Among 12 crystals that contain lithium, we search for one with a shear modulus of 46.36 GPa within 1.00 GPa, calculating each candidate separately with PBEsol in Quantum ESPRESSO.

Before starting, we collect the mean nearest-neighbour distance of each candidate from earlier calculations in a table.

| candidate | mean nearest-neighbour distance (Å) |
|---|---|
| RbLiS (P4/nmm) | 2.776 |
| NaLiS (half-Heusler) | 2.665 |
| NaLiH2 (P4/mmm) | 2.227 |
| NaLiSe (half-Heusler) | 2.784 |
| LiZnF3 (cubic perovskite) | 2.148 |
| Li8Te3S (Pm-3m) | 2.615 |
| LiBO2 (I-42d) | 1.602 |
| LiAlCu2 (Heusler) | 2.510 |
| K2Li2TeS (Imma) | 2.817 |
| Li2ZnCdAs2 (P-4m2) | 2.605 |
| LiC (Immm) | 1.718 |
| LiCdCl3 (cubic perovskite) | 2.771 |

Here we rely on earlier results for crystals that contain lithium, in which a larger mean nearest-neighbour distance mostly goes together with a lower shear modulus.

For LiCdCl3, the first candidate, the result is 11.50 GPa. As the value falls short of the target, the next candidate should have a smaller mean nearest-neighbour distance. This is NaLiH2, at 2.227 Å, which gives 27.15 GPa. To bring the value up, the next candidate has a smaller mean nearest-neighbour distance: LiZnF3 (2.148 Å). It returns 27.76 GPa. Too low, then. Next is LiC, whose mean nearest-neighbour distance of 1.718 Å is smaller, and it yields 29.76 GPa. Too low, then. Next is LiBO2, whose mean nearest-neighbour distance of 1.602 Å is smaller, and it yields 113.75 GPa. Taken together, the results so far and the rule that guided the search place the wanted crystal at a mean nearest-neighbour distance between 1.602 Å and 1.718 Å. None of the untried candidates falls in that interval, so the search ends here without a match. The closest result was that of LiC, at 29.76 GPa.